Screening films that contain aluminium for a target ionisation energy

We have 10 films that contain aluminium and want the one whose ionisation energy is 4.23 eV, give or take 0.10 eV. Each candidate is calculated separately with PBE in VASP. The band gap of every candidate is available from previous calculations, listed below.

| candidate | crystal structure | film | band gap (eV) |
|---|---|---|---|
| Sc5AlN6(100) | C2/m | 14.1 Å | 0.2 |
| Al4SbAs3(010) | Cm | 8.3 Å | 1.0 |
| AlH3(11-20) | R-3c | 11.2 Å | 1.7 |
| Al5Ga5In5As9P6(010) | – | 10 Å, P at the surface | 0.8 |
| VAlO4(100) | I-4m2 | 3.7 Å | 2.8 |
| SrAl2Si2(11-20) | P-3m1 | 8.4 Å | 0.5 |
| Al2Ga3As3P2(11-20) | R3m | 4.0 Å | 1.8 |
| Al10Ga5As9P6(100) | – | 10 Å, P at the surface | 0.9 |
| ScAlO3(001) | C2/m | 12.8 Å | 3.8 |
| ScAlB2N4(010) | – | 10 Å, Sc at the surface | 1.4 |

Among films that contain aluminium, a larger band gap has mostly gone together with a higher ionisation energy in earlier results, and we can use that to pick candidates. For Sc5AlN6(100), the first one tried, the ionisation energy is 3.15 eV. To bring the value up, the next candidate needs a larger band gap. That is Al4SbAs3(010), with 1.0 eV, which gives 5.21 eV. A linear estimate from the last two results suggests a band gap of about 0.6 eV. Among those left, SrAl2Si2(11-20) is closest with 0.5 eV. Its result is 3.66 eV. The linear estimate through the last two runs is a band gap near 0.7 eV. The best match left is Al5Ga5In5As9P6(010), with 0.8 eV, giving 5.10 eV. So the search ends without a hit. Going by the results so far and the rule that guided the search, the crystal we want should have a band gap between 0.5 eV and 0.8 eV, but none of the candidates left untried falls in that window. The closest we got was SrAl2Si2(11-20)'s, at 3.66 eV, after four runs.